Target maximum zone-centre phonon frequency without LO shift: a search over crystals that contain calcium

We searched 15 crystals that contain calcium for a maximum zone-centre phonon frequency without LO shift of 192.2 cm⁻¹ within 20.0 cm⁻¹, calculating one candidate at a time with SevenNet-0 in SevenNet.

Each candidate's volume per atom, from earlier calculations:

```
candidate	volume per atom (Å³)
Ca3GeAs (Pm-3m)	33.6
Ca3ZrHf2O9 (P4/mmm)	14.0
Ca2LaTaO6 (Pmm2)	17.6
SrCaNF (R3m)	17.7
CaCu2Sn2 (I4/mmm)	21.7
CaCd2PbO4 (P4/mmm)	15.7
CaMgAsCl (Pmm2)	25.2
SrCaRuSnO6 (P4mm)	13.4
SrCaCd2O4 (P4/mmm)	15.5
CaZrN2 (R-3m)	13.5
CaTi2PbO6 (Imm2)	12.1
CaMg2Bi2 (P-3m1)	31.0
BaCaSn2O6 (Amm2)	14.1
SrCaNb2O6 (P4/mmm)	13.5
CaAlAsO (P6_3mc)	19.2
```

Earlier results for crystals that contain calcium show that those with a larger volume per atom mostly have a lower maximum zone-centre phonon frequency without LO shift, which guides the choice. For SrCaNb2O6, the first candidate, the result is 659.7 cm⁻¹. Too high. Next is CaMgAsCl, with the larger volume per atom of 25.2 Å³, giving 298.1 cm⁻¹. From a straight line through the last two points, the volume per atom should be near 28.6 Å³. We choose CaMg2Bi2, with 31.0 Å³, and obtain 184.7 cm⁻¹. This lies close enough to the target of 192.2 cm⁻¹, which makes this crystal the answer.